For Na (bcc) I look for the pressure that brings the density of states near the Fermi level to 0.374 states/eV per atom within 0.005 states/eV per atom. The runs are revTPSS calculations done in VASP 6.6.1. Calculations can be done at 0, 2, 4, 6 and 8 GPa and at no other settings.

The run at 0 GPa comes first and gives 0.461 states/eV per atom. I began at an extreme setting, and the value came out too high. That leaves the settings on a single side, and of these I take 4 GPa next. The result is 0.394 states/eV per atom. Drawing a straight line through the two latest results, I expect the target at roughly 5.2 GPa. The nearest setting I can use is 6 GPa. It gives 0.374 states/eV per atom. With this value inside the tolerance, the search is complete after three runs.